Our goal is a crystal with a minimum direct gap of 3.039 eV, allowing 0.050 eV either way. There are 12 crystals of space group Pmm2 that contain oxygen to choose from, and each calculation, done with r2SCAN in GPAW 26.7.0, covers one of them.

The table below lists the formation energy of each candidate, known from earlier calculations.

```json
[
  {"candidate": "LaNbPb2O6", "formation energy (eV/atom)": -2.39},
  {"candidate": "Ti2SnPb3O9", "formation energy (eV/atom)": -2.20},
  {"candidate": "Sr2HfTiO6", "formation energy (eV/atom)": -3.51},
  {"candidate": "Ba2TiPbO6", "formation energy (eV/atom)": -2.62},
  {"candidate": "Ba2ScTaO6", "formation energy (eV/atom)": -3.42},
  {"candidate": "ZrHfPb2O6", "formation energy (eV/atom)": -2.73},
  {"candidate": "K2TaNbO6", "formation energy (eV/atom)": -2.86},
  {"candidate": "TaAlPb2O6", "formation energy (eV/atom)": -2.40},
  {"candidate": "NbAlPb2O6", "formation energy (eV/atom)": -2.34},
  {"candidate": "ZrHfGe2O6", "formation energy (eV/atom)": -2.41},
  {"candidate": "Ta3NbO10", "formation energy (eV/atom)": -3.00},
  {"candidate": "BaCaHf2O6", "formation energy (eV/atom)": -3.57}
]
```

Earlier results for crystals of space group Pmm2 that contain oxygen show that those with a higher formation energy mostly have a smaller minimum direct gap. We use this to guide the choice.

Starting with TaAlPb2O6, we get 1.880 eV.

This is too low, so a crystal with a lower formation energy is chosen next: Ta3NbO10, with a formation energy of −3.00 eV/atom. It gives 2.928 eV.

Since the result is too low, Ba2ScTaO6 comes next. Its formation energy of −3.42 eV/atom is lower. The calculation gives 1.950 eV.

This time the rule of thumb failed: Ba2ScTaO6 took us further from the target. The formation energy alone does not decide the outcome. Being below the target, the result points to a lower formation energy. For BaCaHf2O6 (formation energy −3.57 eV/atom), the calculation gave 4.461 eV.

From the last two results, a straight line points to a formation energy of about −3.49 eV/atom. Among those left, Sr2HfTiO6 is closest with −3.51 eV/atom. The calculation gives 3.066 eV.

That matches the target of 3.039 eV, so the search ends with this crystal.